# Finding the pressure that gives Li2TaSbO6 (R3) a desired minimum optical phonon frequency

This section seeks the pressure at which Li2TaSbO6 (R3) attains a minimum optical phonon frequency of 175 cm⁻¹, to within 2 cm⁻¹, using PBE as implemented in VASP. Calculations are available only at 0, 3, 6, 9 and 12 GPa, so the answer can be given only in terms of these settings.

Starting at 0 GPa, the first run returns 156 cm⁻¹. The opening run used a setting at the limit of the range, and its value turned out to be too low. This left only one side of the range open, so the search moved on to 6 GPa, where the value was 176 cm⁻¹. No further calculation is required, as this result already lies within the tolerance.